# Strain along [001] under uniaxial stress as a means of setting the mean nearest-neighbour distance of In3Au2Pd2Sn (Amm2)

For In3Au2Pd2Sn (Amm2), the strain along [001] under uniaxial stress is sought that yields a mean nearest-neighbour distance of 2.804 Å, with a tolerance of 0.002 Å. Answers are obtained from PBEsol calculations carried out with SIESTA. In the present work, only the settings -1.2, 0, +1.2 and +2.4 % were accessible to calculation.

At 0 %, the first result is 2.793 Å. The value obtained so far is too low. Since stretching a crystal usually moves its atoms apart, the next run used +1.2 %, which gave 2.805 Å. The value thus meets the target of 2.804 Å within the stated tolerance, and the search ends here after two runs. An interpolation between the calculated points places exactly 2.804 Å at about +1.10 %.